**Searching among crystals of two elements for a crystal with a set density**

Using PET-OMAD-S in UPET 0.3.1, I calculate the density of 13 crystals of two elements one at a time until one reaches 4.147 g/cm³ within 0.500 g/cm³.

The mean atomic mass of all candidates is known beforehand. It is given in the following table.

```
candidate  structure  mean atomic mass (u)
Ga2Re       P6_3/mmc                 108.6
W2Mo3           R-3m                 131.1
MoSi2         P6_422                  50.7
ZrC         P6_3/mmc                  51.6
Ba3Sn2      P4_32_12                 129.9
NbW3          P4/mmm                 161.1
TiAu          P4/nmm                 122.4
ZnRe2         I4/mmm                 145.9
ZnTe        wurtzite                  96.5
NbW2       CdI2 type                 153.5
SrTe       rock salt                 107.6
LiAs       NiAs type                  40.9
MgZn            Pmma                  44.8
```

The choice follows what earlier results show for crystals of two elements, namely that the density tends to rise with the mean atomic mass.

I start with NbW2, which gives 15.705 g/cm³. That is too high, so I take a crystal with a lower mean atomic mass next: ZrC, whose mean atomic mass is 51.6 u. It gives 5.648 g/cm³. Above the target. A crystal with a lower mean atomic mass comes next, LiAs with 40.9 u, giving 4.264 g/cm³. That matches the target of 4.147 g/cm³ within the tolerance, and I stop after three runs.